**Search over pressure for a set lattice parameter a in FeNi2Ir (Pmm2)**

Runs with PBE in VASP 6.6.1 are used to pin down the pressure at which the lattice parameter a of FeNi2Ir (Pmm2) equals 3.6023 Å, to within 0.0030 Å. Runs can only be done at 0, 3, 6 and 12 GPa. Nothing in between is available.

We begin at 6 GPa, which gives 3.5875 Å. 0 GPa was chosen next because pressure usually shortens the lattice parameters and the last value was too low. It comes out at 3.6206 Å. By a linear estimate the target sits at about 3.3 GPa, so the next run is at the nearest available setting, 3 GPa. Result: 3.6036 Å. Inside the tolerance, so no further runs are needed. Three runs in all.